# Biaxial strain in the (001) plane needed to reach a target density in MnFeCo3Ni3 (P-4m2)

The task is to find the biaxial strain in the (001) plane at which MnFeCo3Ni3 (P-4m2) has a density of 8.994 g/cm³, to within 0.010 g/cm³. The calculations use PBEsol in VASP 6.6.1. Keep in mind that runs exist only for 0, +1.2, +2.4 and +3.6 %, so the answer must be one of these settings.

At +2.4 %, the starting point, the result is 8.920 g/cm³.

The value so far is too low. Since stretching a crystal usually lowers its density, the next setting to try is +1.2 %, which gives 8.999 g/cm³. This is close enough to 8.994 g/cm³ to stop, after two runs in total.